Here the question is which of 8 crystals that contain gallium reaches a bulk modulus of 153.91 GPa, give or take 5.00 GPa. The bulk modulus is computed for one candidate at a time, with PBEsol in the unnamed plane-wave code. The following table collects the formation energy of the candidates, as obtained in earlier calculations.

| candidate | formation energy (eV/atom) |
|---|---|
| AlGaS5 (I-4) | −0.53 |
| Al2Ga2InAs5 (Imm2) | −0.33 |
| Y5GaN6 (P-6m2) | −1.40 |
| Al10GaInAs12 (Amm2) | −0.40 |
| AlGa5N6 (P3m1) | −0.73 |
| LaGa2Ag3O6 (C2/m) | −1.52 |
| LaYGa2O6 (P4/mmm) | −2.63 |
| Sc3Al3Ga2Pt (P-62m) | −0.88 |

Among crystals that contain gallium, a higher formation energy has mostly gone with a lower bulk modulus in earlier results. This guides which candidate to try next.

Al2Ga2InAs5 is the first candidate. Its result is 67.30 GPa. Because the last result is too low, the next choice is LaGa2Ag3O6, a crystal with a lower formation energy (−1.52 eV/atom). It gives 123.89 GPa. The result is too low. Going to a lower formation energy leads us to LaYGa2O6 (formation energy −2.63 eV/atom), with a result of 197.50 GPa. The outcome of this search is negative. Based on the results in hand and on the rule that steered the choice of candidates, we expected the right crystal to have a formation energy somewhere between −2.63 eV/atom and −1.52 eV/atom. The remaining candidates all lie outside that range, so no further run was set up. Of the crystals computed, LaGa2Ag3O6 gave the nearest value, 123.89 GPa.